To find the biaxial strain in the (001) plane that brings the mean nearest-neighbour distance of VRuO4 (Cmmm) to 1.9231 Å (within 0.0020 Å), a series of PET-OMAD-S calculations was run in UPET. Only the following settings can be checked: -1.5, 0, +1.5 and +3 %.

First, at 0 %: 1.8973 Å.

At this stage the value is too low. Given that stretching a crystal usually moves its atoms apart, +1.5 % is the setting to try. It returns 1.9120 Å.

From the last two points, a linear estimate places the target at about +2.6 %. The run at +3 %, the closest setting, returns 1.9243 Å.

The result meets the target (1.9231 Å) within tolerance. Search complete.